### Finding the share of Ag replaced by Cu at which AgBr (rock salt) reaches a target density

Calculations with r2SCAN in GPAW were used to determine the share of Ag replaced by Cu at which AgBr (rock salt) attains a density of 6.409 g/cm³, within 0.010 g/cm³. Only the settings 0, 25, 50, 75 and 100 % are accessible in the present set of runs.

We started at 100 %, which gives 6.167 g/cm³. 50 % was tried next, because the first run, made at the end of the range of settings, gave a value that was too low and left candidates on one side only. It gave 6.225 g/cm³.

The last step went in the right direction but not far enough, so we continued to 25 %, which gives 6.307 g/cm³. Because the previous step did not go far enough, the next run was at 0 %. It gives 6.410 g/cm³. This lies within the tolerance, and the search for 6.409 g/cm³ ended after four runs.